A target electron affinity among films that contain indium

An electron affinity of 4.785 eV, within 0.080 eV, is wanted from one of 10 films that contain indium. Calculations with LDA in CP2K test the candidates one after another. From earlier calculations, the candidates have these band gaps:

```
candidate            crystal structure                     film  band gap (eV)
In3As2P(100)                        C2                    6.3 Å           0.30
In3SbAsP(100)                     Imm2                    8.6 Å           0.61
AlGa2In2As5(010)                    Cm                    4.1 Å           1.56
Al5Ga3In2N10(11-20)                  –   8 Å, In at the surface           1.42
AlInCu2O4(010)                    C2/m                    7.5 Å           0.27
Al5InO9(0001)                        –  13 Å, In at the surface           2.23
In2SbAs(110)                     I-42d                   11.2 Å           0.60
GaIn2P3(010)                      Imm2                   18.2 Å           0.95
GaInSbP(11-20)                    P3m1                    6.3 Å           0.19
Al3In2N5(001)                        –  10 Å, In at the surface           0.51
```

Among films that contain indium, those with a larger band gap mostly have a smaller electron affinity, according to earlier results. The search follows this.

The first calculation, for Al3In2N5(001), gives an electron affinity of 1.810 eV. The result falls short of the target, so a smaller band gap is needed. GaInSbP(11-20) has 0.19 eV and gives 4.860 eV. The target was 4.785 eV, and this crystal meets it. We stop after two runs.